The task was to find, by calculation with PBEsol in VASP, the pressure at which CsInCl4 (P4_2/nmc) has a density of 3.6 g/cm³ within 0.1 g/cm³. Keep in mind that we can run it at 0, 2, 4 and 8 GPa, and at no other setting.

I started at 0 GPa, which gave 2.9 g/cm³. The value so far is too low. Since pressure raises the density, the next setting belongs on the side that corrects this, so I tried 2 GPa, which gives 3.3 g/cm³. Going by a straight line through the last two points, the target should be reached near 3.5 GPa. The nearest available setting, 4 GPa, gave 3.6 g/cm³. That meets the target within the tolerance, so there was no need to go further. In all, the search used three runs.